### Finding the share of Te replaced by Se that gives Nb3Te (Pm-3n) the wanted lattice parameter a

This page tracks a search: what share of Te replaced by Se brings the lattice parameter a of Nb3Te (Pm-3n) to 5.2521 Å, to within 0.0020 Å? The calculations use r2SCAN in the unnamed code. Only 0, 6.25, 12.5 and 25 % are available as settings for the runs.

At 0 %, the first calculation yields 5.2704 Å.

We begin at the edge of the range and get a value that is too high. This leaves one direction open, so we continue with 12.5 % and obtain 5.2526 Å.

That is close enough to the target of 5.2521 Å, and the search ends.